The aim is to find, among 11 crystals that contain iron, one with a net spin moment per atom of 0.99 μB within 0.07 μB. Candidates are calculated one by one using revPBE in SIESTA.

Earlier calculations give the following values of density of states near the Fermi level for the candidates.

| candidate | structure | DOS within 0.2 eV of the Fermi level (states/eV per atom) |
|---|---|---|
| FePt3 | Cu3Au type | 0.99 |
| FeNi | P4/mmm | 0.66 |
| FePd3 | Cu3Au type | 0.76 |
| Mn4FeNiB4 | C2/m | 0.65 |
| BiFeO3 | cubic perovskite | 0.47 |
| FeNi3 | Cu3Au type | 0.73 |
| FeNi | R-3m | 0.97 |
| FeNi | CsCl type | 1.62 |
| FeNi3 | C2/m | 1.24 |
| VFeO3 | R32 | 0.89 |
| FeNiO3 | R32 | 0.63 |

Earlier results for crystals that contain iron show that those with a higher density of states near the Fermi level mostly have a larger net spin moment per atom, and this guides the choice of the next candidate.

The calculation for FePd3, the first candidate, yields a net spin moment per atom of 1.07 μB.

Too high. The next choice is FeNi (P4/mmm), whose density of states near the Fermi level of 0.66 states/eV per atom is lower, and it yields 1.69 μB.

This goes against expectation: FeNi (P4/mmm) brings the value further from the target, so factors other than the density of states near the Fermi level play a part. The search proceeds. Since the value is too high, BiFeO3 is tried next because of its lower density of states near the Fermi level of 0.47 states/eV per atom. Its result is 0.69 μB.

From the last two results, a linear estimate places the target at about 0.53 states/eV per atom in density of states near the Fermi level. Among those left, FeNiO3 is nearest, with 0.63 states/eV per atom, and returns 0.00 μB.

Unexpectedly, FeNiO3 moves the result away from the target, indicating that more than the density of states near the Fermi level is at work. Further candidates are therefore calculated. Since the value is too low, Mn4FeNiB4 is tried next because of its higher density of states near the Fermi level of 0.65 states/eV per atom. Its result is 1.03 μB.

As this falls within the tolerance, the search ends with this crystal after five runs.